**Selecting among crystals of space group P-3m1 that contain nitrogen by shear modulus**

Among 13 crystals of space group P-3m1 that contain nitrogen, the one with a shear modulus of 99.86 GPa, within 4.00 GPa, was sought by calculating one candidate after another with PBE in Quantum ESPRESSO 7.5.

For each candidate, the formation energy is already known from previous calculations and is shown below.

| candidate | formation energy (eV/atom) |
|---|---|
| Li2SnN2 | -0.2560 |
| YIn2N3 | -0.3735 |
| YGa2N3 | -0.4601 |
| HfTi2N3 | -1.7134 |
| Sc2AlN3 | -1.6193 |
| SrZn2N2 | -0.2661 |
| Nb4CS2N | -0.8872 |
| Zr2HfN3 | -1.7497 |
| YSc2N3 | -1.8120 |
| Sc2GaN3 | -1.2560 |
| AlIn2N3 | -0.0715 |
| Ti3CN2 | -1.4911 |
| ScIn2N3 | -0.4219 |

Earlier results for crystals of space group P-3m1 that contain nitrogen show that those with a higher formation energy mostly have a lower shear modulus, and this guided the choice of candidates.

The first candidate is Li2SnN2, whose shear modulus comes out as 85.41 GPa. Since the result lies below the target, the next candidate has a lower formation energy. It is ScIn2N3, at -0.4219 eV/atom, and it gives 100.11 GPa. This is the crystal the search was looking for, so no further candidates were examined.